Which of 13 crystals that contain mercury has a transverse speed of sound of 1.814 km/s, within 0.040 km/s? We calculate the transverse speed of sound for one candidate at a time. Each run uses MACE-MPA-0 in MACE.

Previous calculations provide the volume per atom for all candidates. They are listed in the following table.

| candidate | volume per atom (Å³) |
|---|---|
| Sr2HgBi2 (Ibam) | 36.7 |
| MgHg3S2O2 (P3m1) | 20.8 |
| Zn2HgO3 (P3m1) | 14.2 |
| SrHgPCl (Pmm2) | 30.2 |
| MnHgS2 (Cm) | 24.7 |
| Mg5HgO6 (Cmmm) | 10.7 |
| Cd3Hg2Te5 (R3m) | 36.9 |
| Ba2CdHgO4 (Pmn2_1) | 18.3 |
| HgTe (zinc blende) | 37.1 |
| Zn5HgTeS5 (P3m1) | 22.3 |
| HgAs2O6 (P-31m) | 12.1 |
| Zn4Hg4Se3S5 (Cm) | 24.8 |
| Zn2Hg2SeS3 (P3m1) | 24.4 |

We know something about crystals that contain mercury from earlier results. When their volume per atom rises, their transverse speed of sound mostly falls. So a candidate with a larger volume per atom likely has a lower transverse speed of sound.

We begin with SrHgPCl, which gives 1.392 km/s.

Too low. We move to a smaller volume per atom and choose Zn2Hg2SeS3 (24.4 Å³). The result is 1.823 km/s.

This crystal meets the tolerance. The search ends after two runs.